Which share of Tc replaced by Co gives Tc (fcc) a mean nearest-neighbour distance of 2.567 Å, within 0.010 Å? Runs with MACE-MPA-0 in MACE 0.3.16 settle it. The search is limited to 0, 25, 50, 75 and 100 %, as runs at other settings are not possible.

First run: 100 %, result 2.489 Å. Starting at the extreme setting left a value that is too low. Every remaining setting lies on one side. The next run uses 50 % and gives 2.598 Å. A linear estimate from the last two runs puts the target near 64 %. The closest setting, 75 %, gives 2.538 Å. No setting meets the target. 50 % and 75 % are neighbours, and the target lies between their results, but neither is within the tolerance. The closest is 75 %, with 2.538 Å. A straight line between the two results reaches 2.567 Å at about 63 %.

The table below lists all runs in the order they were made.

```
share replaced (%)  mean nearest-neighbour distance (Å)
100                                               2.489
50                                                2.598
75                                                2.538
```